Here is our question. At which biaxial strain in the (001) plane does the density of Mg4ZnO5 (I4/mmm) reach 4.27 g/cm³, within 0.01 g/cm³? We answer it with r2SCAN calculations in VASP. Only the following settings can be chosen for a run: -1.2, 0, +1.2 and +2.4 %.

We begin at 0 %. The first run gives 4.31 g/cm³. The current value is too high. Here the physics helps, since stretching a crystal usually lowers its density. The next setting is therefore +1.2 %. It gives 4.24 g/cm³. Between 0 % and +1.2 % there are no more settings to try. The target of 4.27 g/cm³ sits between their two results. Both results fall outside the tolerance. We report +1.2 % as the closest, with 4.24 g/cm³. A straight line through both results meets the target near +0.7 %.